Target maximum atomic spin moment of Ti2FeS4 (spinel): determination of the required biaxial strain in the (111) plane

Sought is the biaxial strain in the (111) plane at which Ti2FeS4 (spinel) has a maximum atomic spin moment of 2.363 μB, within 0.010 μB. Calculations with PBEsol in GPAW 26.7.0 are used. Calculations can be carried out only at -1.5, 0, +1.5 and +3 %.

At 0 %, a value of 2.431 μB is obtained.

Since the result is too high and one run does not show the direction, +3 % is tried next. The result is 2.564 μB.

Linear estimation from the last two runs gives about −1.5 %. The run is made at −1.5 %, the closest available, with the result 2.365 μB.

This is within the tolerance, and the search ends.